## The mean nearest-neighbour distance of crystals that contain magnesium and the search for a set value

The search covers 10 crystals that contain magnesium. Target: a mean nearest-neighbour distance of 1.5113 Å, within 0.0300 Å. Each run is one PET-OMAD-S calculation in UPET for one candidate.

The table below gives the mean atomic mass of all candidates. These values are known beforehand.

| candidate | structure | mean atomic mass (u) |
|---|---|---|
| MgPb4Se2S3 | Cm | 110.72 |
| BaMgC2O6 | R-3m | 28.17 |
| MgSc2GeO6 | P2_1/c | 28.28 |
| MgScZr6Si8 | C2 | 52.58 |
| K2MgZnF6 | Fm-3m | 28.19 |
| MgZn2S3 | I-4m2 | 41.87 |
| MgCu3 | R-3m | 53.74 |
| MgZn | Pmma | 44.84 |
| CaMgZn4As4 | P2/m | 62.56 |
| CaMg2 | P6_3/mmc | 29.56 |

Earlier results for crystals that contain magnesium give a useful rule. A higher mean atomic mass mostly comes with a larger mean nearest-neighbour distance. So the mean atomic mass guides the choice. The search begins with MgCu3, which gives 2.5489 Å. This is too high. So the next crystal should have a lower mean atomic mass. We take BaMgC2O6, with mean atomic mass 28.17 u. It gives 1.5283 Å. So this is the crystal we were looking for.